We want to find the share of V replaced by Nb at which V3Ni (Pm-3n) has a density of states near the Fermi level of 1.304 states/eV per atom, give or take 0.006 states/eV per atom. To get there we run PBEsol calculations in Quantum ESPRESSO 7.5. The settings we can run are 0, 16.7, 66.7, 83.3 and 100 %, and those are the only ones available to us.

Starting at 0 %, we get 1.322 states/eV per atom.

Since the first run sat at one end of the range and its value was already too high, there is only one direction left to go. So we move to 16.7 %, which gives 1.308 states/eV per atom.

This is close enough to 1.304 states/eV per atom, and we can stop after two runs.